# Search over pressure for a target lattice parameter c of AlB3P2N2 (R3m)

Goal: a lattice parameter c of 29.658 Å (tolerance 0.030 Å) for AlB3P2N2 (R3m), by adjusting the pressure. Method: PET-OMat-S in UPET. The available settings are limited to 0, 3, 6 and 9 GPa, and I have no runs at any other value.

Starting point: 0 GPa, result 29.890 Å. At this point the result is too high. I know that pressure usually shortens the lattice parameters, so the next setting to try is 6 GPa. It gave 29.610 Å. With the target between 0 GPa and 6 GPa, the next run was at 3 GPa. The result was 29.745 Å. I found no setting that gives 29.658 Å within the tolerance. The settings 3 GPa and 6 GPa are adjacent, and their results lie on either side of the target without reaching it. Of the two, 6 GPa comes closest with 29.610 Å. Interpolating linearly, the target would be reached at about 4.9 GPa.